The question is at which strain along [100] under uniaxial stress the transverse strain of HfS3 (P2_1/m) reaches -0.235 %, within 0.040 %. We answer it with HSE06+D3 calculations in VASP 6.6.1. We can only run the calculation at a fixed set of settings, namely -3, -1.5, +1.5 and +3 %.

Starting at -3 %, the result is 0.428 %. The value so far is too high. We know that a crystal that is stretched in one direction usually shrinks across it, so the next setting should lie on the side that corrects this. That points to +1.5 %, which gives -0.211 %. So the result falls within the tolerance, and the search is finished after two runs.